Screening crystals of space group C2 for a target Drude plasma energy

Search among 10 crystals of space group C2 for a Drude plasma energy of 5.22 eV, tolerance 0.10 eV. Method: PBEsol in VASP, one candidate per run. Earlier runs already give the volume per atom for all candidates. See the table.

| candidate | volume per atom (Å³) |
|---|---|
| Au5Sn | 17.852 |
| CuPt | 13.381 |
| Ag5Sn | 17.569 |
| TaNb2CN2 | 10.829 |
| HfTiSi3Ge | 15.224 |
| TiTaSi3Ge | 14.450 |
| TiNbSi3Ge | 14.482 |
| In5Sn | 25.807 |
| Cu5Sn | 12.992 |
| ZrTiSi3Ge | 15.472 |

Earlier results for crystals of space group C2 show that a larger volume per atom mostly goes with a higher Drude plasma energy. This guides the choice. Start: Ag5Sn, with a Drude plasma energy of 6.32 eV. The result is above target. We move to a smaller volume per atom and pick TiNbSi3Ge (14.482 Å³). Result: 4.17 eV. By a straight line through the last two results, the target lies near 15.990 Å³ in volume per atom. ZrTiSi3Ge is closest at 15.472 Å³. It gives 5.19 eV. This is the crystal that was looked for. The search ends after three runs.